## Mg3Sb2 (P-3m1): search over share of Sb replaced by Bi for a target mean nearest-neighbour distance

I want to find the share of Sb replaced by Bi at which the mean nearest-neighbour distance of Mg3Sb2 (P-3m1) reaches 2.8961 Å, within 0.0030 Å, using PBE calculations in GPAW. For this, I am restricted to runs at 0, 25, 50, 75 and 100 %.

Run 1 at 25 %: 2.9010 Å. Above target. One run is not enough to choose a direction, so next is 50 %, giving 2.9207 Å. The last step went the wrong way, so I went to 0 %, on the other side. It gives 2.8944 Å. This is within tolerance, so the search ends after three runs. Between the runs, an interpolation puts exactly 2.8961 Å at about 6.4 %.

All runs from this entry, in the order I carried them out, are in the table below.

```
share replaced (%),mean nearest-neighbour distance (Å)
25,2.9010
50,2.9207
0,2.8944
```